Using MACE-MPA-0 in MACE 0.3.16, we will calculate the Debye temperature of 15 crystals that contain sulfur one by one until we find one at 172 K, allowing a deviation of 6 K.

The mean atomic mass of each candidate is already known, as listed in the table below.

```
candidate           mean atomic mass (u)
Mg8TeSe3S4 (P3m1)                   42.9
Zn4HgSe2S3 (R3m)                    71.6
Sn3SeS2 (P-3m1)                     83.2
Be2Cd4Se3S3 (P3m1)                  66.7
Zn3Se2S (I-4m2)                     64.4
Na3AgGe2S6 (P1)                     42.9
Mg2CdHgTe3S (Pmm2)                  97.1
Nb3V3S8 (Pm)                        49.1
GaInTeS (Pm)                        86.1
Cu3Se2S (Cmcm)                      63.4
Zn2CdHgS4 (P-42m)                   71.5
MgZn4S5 (I-4m2)                     44.6
Zn3HgSeS3 (P3m1)                    71.5
K2BaS2 (P-3m1)                      55.9
Zn3CdTe2SeS (Pmm2)                  84.3
```

Here a trend helps: among crystals that contain sulfur, a higher mean atomic mass mostly goes with a lower Debye temperature, according to earlier results. This guides which candidate to try next.

Starting with Zn3HgSeS3, the calculation yields 254 K. That is too high, so next is a crystal with a higher mean atomic mass: Mg2CdHgTe3S, at 97.1 u. It gives 176 K. At 176 K, Mg2CdHgTe3S meets the target, and the search is complete after two runs.